The task is to pick out, from 12 crystals of space group P2/m, one with a minimum optical phonon frequency of 93.5 cm⁻¹ within 4.0 cm⁻¹. The candidates are calculated singly with r2SCAN in the unnamed code. Earlier calculations already give the bulk modulus of each candidate, listed below.

| candidate | bulk modulus (GPa) |
|---|---|
| ZrHf3O8 | 223.40 |
| NbMo3 | 247.86 |
| Al5Cu | 101.20 |
| Al5Co | 119.17 |
| NaScZn4As4 | 67.02 |
| SrCu2N2 | 83.52 |
| NbWMo2 | 258.68 |
| WMo3 | 283.71 |
| FeRuS4 | 161.31 |
| Sc5InN6 | 208.31 |
| HfVMo2 | 192.24 |
| Si3Ge | 90.98 |

In earlier results for crystals of space group P2/m, those with a higher bulk modulus have tended to show a higher minimum optical phonon frequency, and we use that to choose the next candidate. Starting with Si3Ge, we get a minimum optical phonon frequency of 88.6 cm⁻¹. To bring the value up to the target, we chose a crystal with a higher bulk modulus, namely Al5Cu at 101.20 GPa. The result is 91.7 cm⁻¹. With that, we have found the crystal we wanted, and no further candidates need checking.